Working out the biaxial strain in the (0001) plane needed for a given density in TaW2N3 (R32)

We wanted to find the biaxial strain in the (0001) plane at which TaW2N3 (R32) had a density of 14.819 g/cm³, give or take 0.030 g/cm³. For that we ran PBE in SIESTA 5.4.2. Only the settings 0, +1, +2 and +3 % are admissible for the calculations.

The first run, at 0 %, gave 15.447 g/cm³. At this point the value was too high. We knew that stretching a crystal usually lowers its density, so we moved to +1 %, which gave 15.232 g/cm³. A straight line through the last two runs reached the target at about +2.9 %. The nearest setting available was +3 %, and it gave 14.831 g/cm³. This was close enough to 14.819 g/cm³, so no further runs were needed.